For Nb2As3P (C2/m), find the share of Nb replaced by Ta that gives a volume per atom of 17.73 Å³, to within 0.01 Å³. You compute each setting with MACE-MPA-0 in MACE 0.3.16. For this task, you pick your runs from 0, 25, 50, 75 and 100 % and from nothing else.

You start at 50 % and obtain 17.65 Å³. The result falls short of the target. A second run at 75 % shows the direction and gives 17.68 Å³.

Still short of the target, you push on to 100 %. The result is 17.73 Å³. With 17.73 Å³ at 100 %, the target is met, and the search ends after three runs.